At what strain along [001] under uniaxial stress does the volume per atom of Ga3In3As5P (Pmm2) come to 26.259 Å³? A result within 0.010 Å³ is accepted, and each run is made with PET-OMat-S in UPET. Only a limited set of settings is available for the calculations, namely -0.75, 0, +0.75 and +1.5 %.

At 0 %, the calculation yields 26.127 Å³. It is known that stretching a crystal usually gives it more volume. With the current value too low, the setting is therefore moved to +0.75 %, and 26.191 Å³ is obtained. Drawing a straight line through the two most recent results places the target at about +1.55 %. The calculation is carried out at +1.5 %, the setting closest to this, giving 26.261 Å³. The required value, 26.259 Å³, is reproduced within the tolerance, and the search is concluded.